Electron mean free path at 300 K of ZrN (rock salt) as a function of biaxial strain in the (001) plane

For ZrN (rock salt), which biaxial strain in the (001) plane gives an electron mean free path at 300 K of 4.35 nm? Within 0.07 nm is close enough. Calculations with r2SCAN in the unnamed plane-wave code will tell. Only a fixed set of settings is allowed: 0, +1.2, +2.4 and +3.6 %.

A first calculation at 0 % gives 4.73 nm.

Starting at an extreme setting gave a value that was too high. Only one direction is now open. The next run uses +1.2 % and returns 4.32 nm. That lies within the tolerance. The search is complete after two runs.